Aim: among 10 crystals of four elements, find one with a minimum direct gap of 0.88 eV, within 0.03 eV. Candidates are calculated one by one with rev-vdW-DF2 in VASP 6.6.1.

Each candidate's mean nearest-neighbour distance, taken from earlier calculations:

| candidate | structure | mean nearest-neighbour distance (Å) |
|---|---|---|
| NaGaSeS | R3m | 2.646 |
| HfPtSe2S2 | P-3m1 | 2.536 |
| GeSnSb2Te5 | R3m | 2.994 |
| Mg2Ga2Te2S3 | P-3m1 | 2.448 |
| GeBi3SbS7 | P3m1 | 2.749 |
| ScSbTe2Se | R3m | 2.881 |
| Sc2Ge2Se2S3 | P3m1 | 2.643 |
| InGe2BiTe5 | P3m1 | 2.985 |
| PtSnSe2S2 | P2/m | 2.496 |
| TiPbSeC | R3m | 2.162 |

Among crystals of four elements, those whose mean nearest-neighbour distance is larger have mostly shown a smaller minimum direct gap in earlier results. The search uses this as a guide.

First up is HfPtSe2S2, at 0.95 eV.

This is too high. The next candidate should have a larger mean nearest-neighbour distance. Sc2Ge2Se2S3, at 2.643 Å, gives 0.89 eV.

Sc2Ge2Se2S3 meets the target with 0.89 eV, after two runs.